## Searching among crystals of space group P-43m for a given effective hole mass

Among 11 crystals of space group P-43m, which reaches an effective hole mass of 0.43 mₑ to within 0.03 mₑ? VASP calculations with LDA, one candidate at a time, will tell.

The candidates and their band gaps, as obtained in earlier calculations:

```
candidate  band gap (eV)
Si3SnC4            1.735
Li2Zn3Te4          1.422
AlIn3P4            1.233
Na2Cd3Te4          0.896
LiZnN              1.069
Zn4Te3Se           1.040
InB3N4             3.412
Hf3SnO8            4.025
AlGa3P4            1.427
Na2Zn3Te4          0.961
Na2Mg3Te4          2.102
```

Earlier results for crystals of space group P-43m show that those with a larger band gap mostly have a larger effective hole mass. This guides the choice of candidates.

The first candidate is InB3N4, with an effective hole mass of 1.07 mₑ.

Above the target. Next is Si3SnC4, whose band gap is smaller at 1.735 eV, with a result of 0.60 mₑ.

A straight line through the last two results gives a target band gap of about 1.128 eV. LiZnN, at 1.069 eV, is the closest one left and yields 0.44 mₑ.

This crystal matches the target value 0.43 mₑ, so the search stops after three runs.